Using LDA in FLEUR MaX-R8.1, we will search for the shear strain between [001] and [110] at which the band gap of GaP (zinc blende) comes to 1.02 eV, allowing a deviation of 0.02 eV. The structures used here were relaxed beforehand with a different method, r2SCAN. Before you choose, check which settings are available. The calculations exist only for 0, +1.5, +3 and +4.5 %.

At 0 %, the first run comes out at 1.44 eV. With the first run at the end of the range and its value too high, the settings on one side are all that is left. The run with +1.5 % gives 1.34 eV.

Since the last step helped but did not go far enough, we continue to +3 %, which yields 1.18 eV. Using a straight line through the two latest results, the estimate is about +4.5 %. The closest setting we can use is +4.5 %, and it yields 1.02 eV. Since this lies within the tolerance, no further runs are needed.